### Searching films that contain germanium for a wanted ionisation energy

We have 12 films that contain germanium to choose from. We want one with an ionisation energy of 9.7 eV, give or take 0.2 eV. Each candidate is calculated in turn with HSE06 in VASP. The structures used here come from an earlier relaxation with PBE. We already know the band gap of each candidate from earlier calculations:

| candidate | crystal structure | film | band gap (eV) |
|---|---|---|---|
| Ge2TeS(010) | Cm | 8.1 Å | 1.49 |
| Mg2GeSe3(11-20) | P-3m1 | 7.9 Å | 1.91 |
| SiGe2(100) | Pmn2_1 | 4.0 Å, H-capped | 2.88 |
| GeO2(0001) | P3_121 | 9.6 Å | 5.13 |
| Si2GeN4(001) | P2_1/m | 13.6 Å | 2.64 |
| GeSnSb2Te5(010) | Cm | 12.4 Å | 0.80 |
| SiGeSn(010) | Cm | 8.4 Å, H-capped | 1.77 |
| SiGe3(11-20) | P3m1 | 8.0 Å, H-capped | 2.06 |
| SiGeSn3C3(11-20) | R3m | 3.6 Å | 0.48 |
| Ge3Br(0001) | – | 10 Å, H-capped, Br at the surface | 0.60 |
| Mg6SiGeSn(100) | Imm2 | 9.2 Å | 0.88 |
| In2Ge2O7(110) | C2/m | 5.3 Å | 3.20 |

Among films that contain germanium, a larger band gap mostly goes with a higher ionisation energy, according to earlier results. That helps us pick the next candidate.

1. The first candidate is Mg2GeSe3(11-20). Its ionisation energy comes out as 5.3 eV.
2. Too low. The next candidate should have a larger band gap. We choose GeO2(0001), whose band gap is 5.13 eV, and get 9.6 eV.

It meets the target within the tolerance. We have found our crystal.